Find which of 10 crystals of space group P3m1 has a volume per atom within 0.60 Å³ of 27.99 Å³. Each candidate is calculated in turn, using PET-MAD-S 1.6 in UPET 0.3.1. The candidates are listed below with their mean atomic mass, which is known beforehand.

| candidate | mean atomic mass (u) |
|---|---|
| Ta2NbSiC4 | 66 |
| CsRbZrF6 | 47 |
| AuPd2Sn2 | 129 |
| Zn2Hg4Te3S3 | 118 |
| NbAl2WN4 | 48 |
| Al6SbAs3N2 | 45 |
| YScBN3 | 31 |
| ZnCdO2 | 52 |
| MgCd5S6 | 65 |
| ReWMoS9 | 63 |

In earlier results for crystals of space group P3m1, the mean atomic mass and volume per atom mostly rise together, a higher mean atomic mass going with a larger volume per atom. This shapes the choice.

1. The first candidate is CsRbZrF6. Its volume per atom comes out at 18.47 Å³.
2. The result is too low, so a crystal with a higher mean atomic mass comes next: Zn2Hg4Te3S3, with a mean atomic mass of 118 u. It gives 28.21 Å³.

The result agrees with the target of 27.99 Å³ within the tolerance, so this is the crystal sought.